Among 12 crystals of space group P4/mmm, one with a longitudinal speed of sound of 5.54 km/s, within 0.10 km/s, was sought. Each candidate was calculated in turn with SevenNet-0 in SevenNet 0.13.0. The candidates, with their mean atomic mass as already known:

```json
[
  {"candidate": "SnPb3Se4", "mean atomic mass (u)": 132.0},
  {"candidate": "AlCo2Mo", "mean atomic mass (u)": 60.2},
  {"candidate": "LaGa2BiO6", "mean atomic mass (u)": 58.3},
  {"candidate": "Al2CoPt", "mean atomic mass (u)": 77.0},
  {"candidate": "Sr2SbF", "mean atomic mass (u)": 79.0},
  {"candidate": "CaCuSe2", "mean atomic mass (u)": 65.4},
  {"candidate": "ScInN2", "mean atomic mass (u)": 46.9},
  {"candidate": "TaNbCo6", "mean atomic mass (u)": 78.4},
  {"candidate": "KSrTi2O6", "mean atomic mass (u)": 31.8},
  {"candidate": "Ba2LiAlO4", "mean atomic mass (u)": 46.6},
  {"candidate": "Ti2Ta2NbRu5", "mean atomic mass (u)": 105.6},
  {"candidate": "ZrHfB2", "mean atomic mass (u)": 72.8}
]
```

The choice was guided by earlier results for crystals of space group P4/mmm, in which a higher mean atomic mass mostly went with a lower longitudinal speed of sound. The first candidate was TaNbCo6, with a longitudinal speed of sound of 5.35 km/s. The result was too low. Next came ZrHfB2, with a lower mean atomic mass of 72.8 u, which gave 5.61 km/s. This crystal met the target within the tolerance, so the search ended here.